We want the biaxial strain in the (001) plane that brings the maximum zone-centre phonon frequency without LO shift of BaCu2S2 (I4/mmm) to 297.29 cm⁻¹, to within 0.60 cm⁻¹. Calculations with PBEsol in VASP are used to find it. Runs are limited to 0, +1, +2 and +3 %, and no other setting can be chosen.

Our first setting is 0 %. The result is 300.87 cm⁻¹.

With the first result too high and the first setting already at the edge of the range, there is only one direction left to search. Running +1 % next gives 296.90 cm⁻¹.

Since this is close enough to 297.29 cm⁻¹, within the tolerance, no further runs are needed. The search took two runs in total.

Interpolating between the runs, the value would be exactly 297.29 cm⁻¹ at about +0.90 %.